Sought here is the strain along [1-100] under uniaxial stress that gives Al2O3 (R-3c) a band gap of 7.79 eV within 0.02 eV. The values come from mBJ in VASP. Prior to these calculations, r2SCAN was used to relax the structures. Runs are possible only at -1.5, 0, +1.5 and +3 %.

At 0 %, the first run gives 7.96 eV. That is too high, and one run does not show which way to go, so a second run follows at +3 %. It gives 7.63 eV.

A straight line through the last two runs reaches the target at about +1.5 %. The nearest available setting, +1.5 %, gives 7.80 eV. This falls within the tolerance, so the search for 7.79 eV ends with three runs.